Aim: find the biaxial strain in the (111) plane at which SiC (zinc blende) has a mean nearest-neighbour distance of 1.883 Å, within 0.002 Å. The runs use PBE in VASP. For reference, the available settings are -2, -1, 0, +1 and +2 %, and no others.

First run at 0 %: 1.896 Å. -2 % was chosen next because stretching a crystal usually moves its atoms apart and the last value was too high. It comes out at 1.868 Å. Drawing a straight line through the last two points puts the target near -0.9 %. We run the nearest available setting, -1 %, and get 1.882 Å. This is within tolerance, so the answer is -1 %, giving 1.882 Å against a target of 1.883 Å. In all, three runs were needed.